Here's the question. At what biaxial strain in the (0001) plane does the electronic permittivity of YAuO2 (P6_3/mmc) reach 5.290, within 0.020? We answer it with PBE calculations in VASP. Runs are possible at -1.5, 0, +1.5 and +3 %. That's the full list.

At 0 %, the result is 5.425. That's our starting point.

We're above the target. Which way to move? One run can't say. So we try −1.5 %, and get 5.540.

The straight line through the last two results reaches the target near +1.8 %. So next is +1.5 %, the closest we have. That gives 5.328.

Good direction. Not enough, though. We push on to +3 % and get 5.248.

Look at +1.5 % and +3 %. They are next to each other, and 5.290 lies between their results. But neither is within the tolerance. +1.5 % is closer, with 5.328. If we join the two results with a straight line, we reach 5.290 at roughly +2.2 %.